Among 9 crystals that contain nickel, the search looks for a longitudinal speed of sound of 4.186 km/s, within 0.050 km/s. Each candidate is calculated in turn with EAM in LAMMPS.

Known volume per atom of the candidates, from earlier calculations, is listed below.

| candidate | structure | volume per atom (Å³) |
|---|---|---|
| FeNi3Pd2 | P4mm | 12.50 |
| FeCo2Ni | P2/m | 11.15 |
| FeCoNiPt | Pmm2 | 11.77 |
| Fe2CoNi4Pt | Pmmm | 11.34 |
| CoNi2Pt12 | I4/m | 14.13 |
| FeNi2Pt | Pmmm | 11.53 |
| Fe7Co4Ni3 | Pm | 11.37 |
| NiAu3 | Cu3Au type | 15.59 |
| Fe6CoNi | P4/mmm | 11.60 |

The choice is guided by earlier results for crystals that contain nickel: where the volume per atom is larger, the longitudinal speed of sound is mostly lower.

First: Fe6CoNi, with a longitudinal speed of sound of 5.686 km/s. Too high, so next is NiAu3, with its larger volume per atom (15.59 Å³). It comes out at 3.534 km/s. The last two results, on a straight line, call for a volume per atom near 14.38 Å³. CoNi2Pt12 comes closest with 14.13 Å³ and gives 4.384 km/s. Outcome: no match. The results and the search rule set a window for volume per atom from 14.13 Å³ to 15.59 Å³. No untried candidate lies in the window. The closest result was 4.384 km/s, for CoNi2Pt12.